At which share of Ni replaced by Ag does the net spin moment per atom of FeNiPt2 (P4/mmm) come to 0.997 μB, within 0.009 μB? This was answered with PBE calculations in FLEUR. Runs were possible only at 0, 33.3, 66.7 and 100 %.

A first calculation at 66.7 % returned 1.056 μB.

The value was above the target. With a single run the direction was unknown, so a second run followed at 100 %, giving 1.000 μB.

The tolerance was met at this point, and the search for 0.997 μB was complete.